The aim is to find, among 9 crystals that contain lead, one whose maximum zone-centre phonon frequency without LO shift is 193.70 cm⁻¹ to within 20.00 cm⁻¹. Each candidate is calculated in turn with MACE-MPA-0, using MACE. The table below lists the bulk modulus for each candidate, taken from earlier calculations.

```
candidate,bulk modulus (GPa)
NbInPb2O6 (Amm2),81.3
Ge5Pb (P3m1),56.2
SnPb6Se7 (I4/mmm),43.9
Hf2SnPbO6 (P4/mmm),170.9
CdPb2Se2S (Immm),47.1
SrSc4PbO8 (Amm2),129.3
Ni6PbSb (P4/mmm),152.7
NiPbBi2O6 (R3),95.6
Cu6PbSb (P4/mmm),93.4
```

Past results for crystals that contain lead point the way: a higher bulk modulus has mostly come with a higher maximum zone-centre phonon frequency without LO shift, and the choice follows from that.

The first candidate is Hf2SnPbO6, and its maximum zone-centre phonon frequency without LO shift comes out as 747.38 cm⁻¹. The result is too high, so the next bulk modulus should be lower. Ge5Pb has 56.2 GPa. It gives 248.30 cm⁻¹. The value lies above the target, and CdPb2Se2S, whose bulk modulus of 47.1 GPa is lower, is tried next. The result is 195.48 cm⁻¹. That matches the target of 193.70 cm⁻¹, and the search ends after three runs.